To find a crystal among 16 point defects in crystals that contain nitrogen with a change in volume per atom of 2.7 % to within 0.3 %, sequential MACE-MPA-0+D3(BJ) calculations were carried out in MACE 0.3.16. Earlier calculations had provided the distance to the site's neighbours for every candidate, as summarised in the following table.

```
candidate   crystal structure                      defect  mean distance to neighbours (Å)
Mg2SiSnN4                 I-4                     6.25% S                           2.1868
Mg4Si3SnN8                 C2  Ga-doped, cell of 32 atoms                           1.9636
Ca2NCl                   R-3m  Ge-doped, cell of 28 atoms                           2.7203
Si2GeN4                    Cc  Sb-doped, cell of 28 atoms                           2.0299
Sc2InN3                  C2/m                      25% Pb                           2.4091
SrMg2N2                 P-3m1   C-doped, cell of 30 atoms                           2.2600
AlGa5As2N4               P3m1  Se-doped, cell of 36 atoms                           2.4783
AlIn2N3                  P3m1                     16.7% C                           2.1081
Si2N2O                 Cmc2_1   B-doped, cell of 30 atoms                           1.5565
GeSn2N4                    Pm                      25% Al                           1.9104
ScGaN2                   R-3m  Al-doped, cell of 28 atoms                           2.0922
ScAl2Ga3N6               P3m1  Ge-doped, cell of 36 atoms                           1.8847
AlGa5N6                  P3m1  As-doped, cell of 36 atoms                           2.2859
Zn2GaNO2               Cmc2_1  Ge-doped, cell of 36 atoms                           1.8533
Sc3AlN4                  R-3m  Sn-doped, cell of 32 atoms                           2.1900
YSc3Al2N6                  C2  Cd-doped, cell of 36 atoms                           2.3588
```

Earlier results for point defects in crystals that contain nitrogen showed that those with a larger distance to the site's neighbours mostly had a larger change in volume per atom. This trend guided the choice of candidates.

For Sn-doped Sc3AlN4, calculated first, the change in volume per atom came out as 2.1 %. The result fell short of the target, so a candidate with a larger distance to the site's neighbours was calculated next. For C-doped SrMg2N2, with 2.2600 Å, the result was 1.3 %. With C-doped SrMg2N2, the result moved in the wrong direction, which indicated that the distance to the site's neighbours was not all that counted. Further candidates were calculated. As the result was too low, Sc2InN3 with 25% Pb followed, with a larger distance to the site's neighbours of 2.4091 Å. It gave 2.6 %. The result met the target of 2.7 % within the tolerance, and this crystal was taken as the one sought.